The question to be answered is which of 9 crystals of space group R3m that contain tellurium has a band gap of 2.26 eV, within 0.09 eV. The band gap is calculated for one candidate at a time with LAK in VASP. Prior to these calculations, each crystal structure was relaxed with r2SCAN.

Below, each candidate is listed together with its known mean atomic mass.

```
candidate	mean atomic mass (u)
Zn5Te4S	87
InCuTe2	108
Mg5Te4S	66
InAuTe2	142
MgZnTe2	86
Hg5Te4S	155
CuSbTeSe	98
HgZnTe2	130
Cd5Te4S	110
```

The selection is guided by earlier results for crystals of space group R3m that contain tellurium, in which a higher mean atomic mass mostly accompanies a smaller band gap.

The first candidate is Mg5Te4S, and its band gap is found to be 2.67 eV. The value lies above the target. A candidate with a higher mean atomic mass is therefore needed, and MgZnTe2, with 86 u, is calculated, giving 2.22 eV. The search is concluded here, as this crystal gives the required value.